Setting the thickness of a film with (001) faces for a target band gap in MgC2 (I4/mmm)

The task is to find the thickness of a film with (001) faces at which MgC2 (I4/mmm) has a band gap of 2.49 eV, within 0.03 eV. Calculations with SCAN, run in VASP, provide the answer. All geometries had first been relaxed with r2SCAN, a different method from the one used here. The available runs cover 8.4, 11.2, 14.1 and 16.9 Å and nothing in between.

The search opens at 16.9 Å, where the result is 2.37 eV.

With the first run at an extreme setting already falling short, the search can move in one direction only. It continues with 14.1 Å and obtains 2.49 eV. This lies close enough to the target to end the search.